## Search for a target band gap among crystals that contain sodium

Using PBEsol+D3(BJ) in GPAW 26.7.0, the band gap of 10 crystals that contain sodium is calculated one candidate at a time until one lies within 0.20 eV of 2.16 eV.

The following table gives each candidate with its mean nearest-neighbour distance, taken from earlier calculations.

```
candidate	mean nearest-neighbour distance (Å)
RbNaBeF4 (P6_3)	1.83
NaICl2 (R-3m)	2.69
NaLiS2 (P6_3/mmc)	2.40
NaInCl4 (R-3m)	2.62
NaSbF6 (R-3)	1.94
CsRbNa2Be2F8 (P3)	1.84
NaInSe2 (R-3m)	2.78
Na5Li3O4 (P-43m)	2.22
Na2O (antifluorite)	2.35
NaLiS2 (P3m1)	2.41
```

Since earlier results for crystals that contain sodium mostly pair a larger mean nearest-neighbour distance with a smaller band gap, the candidates are chosen accordingly.

Starting with NaInSe2, the result is 1.01 eV. This is too low, so a crystal with a smaller mean nearest-neighbour distance is next: NaInCl4, with a mean nearest-neighbour distance of 2.62 Å. It gives 1.87 eV. The value is too low, so we turn to NaLiS2 (P3m1), whose mean nearest-neighbour distance is smaller at 2.41 Å. Its result is 0.97 eV. The result for NaLiS2 (P3m1) moved away from the target, against the rule of thumb, so the mean nearest-neighbour distance is not all that counts. The search continues. Being below the target, this calls for a smaller mean nearest-neighbour distance. Na5Li3O4, at 2.22 Å, gives 2.88 eV. A straight line through the last two results puts the target at a mean nearest-neighbour distance of about 2.29 Å. Of the remaining candidates, Na2O comes nearest (2.35 Å) and gives 2.16 eV. This crystal satisfies the tolerance and is the one looked for, and the search concludes after five runs.